# Finding the biaxial strain in the (0001) plane that gives Ga3InSb4 (P3m1) a wanted density

For Ga3InSb4 (P3m1) I look for the biaxial strain in the (0001) plane that brings the density to 5.058 g/cm³ within 0.020 g/cm³. The runs are PET-OMat-S calculations done in UPET. Calculations can be done at -3, -1.5, 0, +1.5 and +3 % and at no other settings.

I start at 0 % and obtain 5.312 g/cm³. The value so far is too high. Since stretching a crystal usually lowers its density, I move to +1.5 %, which gives 5.189 g/cm³.

From the last two runs, a straight line points to about +3.1 %. At +3 %, the nearest available setting, the result is 5.070 g/cm³. This is within the tolerance, so I stop here.